The aim was to find the strain along [010] under uniaxial stress at which the mean nearest-neighbour distance of NaSbO3 (Cmcm) reached 2.047 Å, within 0.001 Å. This was answered with r2SCAN calculations in VASP. Only the settings -2, -1, 0, +1 and +2 % were available for the runs.

The run at 0 % came first and gave 2.053 Å.

With the value so far too high, the search moved to the side indicated by the physics, because stretching a crystal usually moves its atoms apart. The run at -2 % gave 2.042 Å.

A linear estimate from the last two runs put the target at about -1.1 %. The run was made at -1 %, the nearest available, and gave 2.047 Å.

With this the target was reached within the tolerance. The search took three runs in total.